Using WC in Elk, we calculate the minimum direct gap of 9 crystals that contain phosphorus one by one until one reaches 0.840 eV, within 0.050 eV. Before these calculations, the structures had been relaxed with another method, PBEsol. For all candidates the mean atomic mass is known beforehand. The table below gives it.

| candidate | mean atomic mass (u) |
|---|---|
| Ba2PCl (R-3m) | 85.27 |
| AlBSbP (P3m1) | 47.63 |
| Ga2AsP (P-4m2) | 61.34 |
| AlInAsP (Pmm2) | 61.92 |
| AlIn2SbP2 (Imm2) | 73.39 |
| AlP (zinc blende) | 28.98 |
| AlIn2P3 (P3m1) | 58.26 |
| InBSbP (P3m1) | 69.59 |
| GaP (zinc blende) | 50.35 |

To choose among the candidates, we use what earlier results for crystals that contain phosphorus show: a higher mean atomic mass mostly comes with a smaller minimum direct gap.

First calculated is AlIn2SbP2, and the result is 0.266 eV. Because this is too low, we try AlInAsP, which has a lower mean atomic mass (61.92 u), and obtain 0.997 eV. That is too high, so the next candidate has a higher mean atomic mass: InBSbP, with 69.59 u. It gives 0.464 eV. After three runs, the search ends without a match. The results so far and the rule that guided the search place the wanted crystal at a mean atomic mass between 61.92 u and 69.59 u, yet none of the untried candidates falls in that range. The closest result was that of AlInAsP, at 0.997 eV.